The aim is to find the pressure at which the density of GaP (R-3m) reaches 4.397 g/cm³, within 0.020 g/cm³. Calculations with PBEsol in GPAW answer this. The set of possible settings was limited to 0, 4, 8 and 12 GPa.

Run one is at 12 GPa, with a result of 4.545 g/cm³.

The value obtained so far is too high. Since pressure raises the density, the search moves to 8 GPa. This run gives 4.399 g/cm³.

This is close enough to the target value of 4.397 g/cm³. The search therefore ends.